**Finding a crystal with the right elastic constant C11 among crystals of space group I422**

Let's find a crystal among 8 crystals of space group I422 whose elastic constant C11 is 211.0 GPa, within 5.0 GPa. We run MACE 0.3.16 with MACE-MPA-0 on one candidate at a time.

The table below lists the formation energy for each candidate, taken from earlier calculations.

| candidate | formation energy (eV/atom) |
|---|---|
| MnFeGe4 | -0.04 |
| Zr4CoAg | -0.06 |
| Zr4CoCu | -0.18 |
| Zr4CoAu | -0.28 |
| SrCaO4 | -1.95 |
| NiAuPb4 | 0.04 |
| Al4CuIr | -0.47 |
| In4NiAg | -0.04 |

We can use a trend from earlier results: among crystals of space group I422, when the formation energy goes up, the elastic constant C11 mostly goes down. So when the elastic constant C11 should be lower, we pick a candidate whose formation energy is higher.

Starting with Zr4CoAg, the elastic constant C11 is 131.6 GPa. With the value below the target, Al4CuIr is tried next for its lower formation energy of -0.47 eV/atom. The result is 217.0 GPa. The linear estimate from the last two results is a formation energy of about -0.44 eV/atom. We take Zr4CoAu (-0.28 eV/atom), the closest one left, and get 162.1 GPa. After three runs, the picture is this. Based on our results and the rule behind the search, the wanted crystal should have a formation energy between -0.47 eV/atom and -0.28 eV/atom. When we check the untried candidates, not one of them has a formation energy in that interval. So we close the search without finding it. For reference, the closest value we saw was Al4CuIr's, 217.0 GPa.